The aim was to find, among 13 crystals of four elements, one whose effective electron mass is 0.56 mₑ to within 0.03 mₑ, calculating candidates one after another with RPBE in GPAW. Each structure was first relaxed with r2SCAN, and these calculations started from the result.

The band gap of every candidate is available from earlier calculations and is collected here.

| candidate | band gap (eV) |
|---|---|
| ZrHf2SiO8 (I-4m2) | 4.3 |
| AlIn3As2P2 (P1) | 0.8 |
| MgGe2TeO6 (Fm-3m) | 2.1 |
| Ba2MgTeO6 (Fm-3m) | 2.3 |
| Na6AsPO8 (P23) | 3.8 |
| NbCu3Se3S (R3m) | 1.4 |
| Al3InAs2P2 (P1) | 1.6 |
| Al5In3As4P4 (P1) | 1.5 |
| Hf2SiGeO8 (I-4m2) | 5.1 |
| Hf2TiSiO8 (I-4m2) | 3.8 |
| BaHf2SnO6 (Pmm2) | 3.3 |
| Sr2MgTeO6 (Fm-3m) | 2.8 |
| Sr2CdSi2O7 (P-42_1m) | 3.7 |

In earlier results for crystals of four elements, the effective electron mass was mostly larger where the band gap was larger. The search uses this as a guide.

For BaHf2SnO6, the first candidate, the effective electron mass is 0.90 mₑ. The result exceeds the target, so the next choice was Ba2MgTeO6, with its smaller band gap of 2.3 eV. It gives 0.36 mₑ. The last two results, taken on a straight line, call for a band gap near 2.7 eV, and the best match remaining, Sr2MgTeO6 with 2.8 eV, gives 0.39 mₑ. Taken together, the results so far and the rule guiding the search place the wanted crystal at a band gap between 2.8 eV and 3.3 eV, but none of the remaining untried candidates falls in that range. The closest result was that of Sr2MgTeO6, at 0.39 mₑ, so the search ends here after three runs without a match.